For Pb2SeS (R-3m), the pressure was varied to bring the minimum direct gap to 0.582 eV, within 0.007 eV. Each run was an HSE06 calculation in VASP. For the geometry, structures that had previously been relaxed with PBEsol were used. Calculations could be done only for the settings 0, 0.5, 1 and 2 GPa, and no values between or beyond these were available.

The search began at 0 GPa, with a result of 0.730 eV.

With the first result too high at the outermost setting, only one direction was left to search. I then ran 1 GPa, and it gave 0.655 eV.

A linear estimate from the last two runs put the target at about 1.97 GPa. The closest setting available was 2 GPa, and the run there gave 0.583 eV.

This result was close enough to the target of 0.582 eV, and the search was stopped after three runs.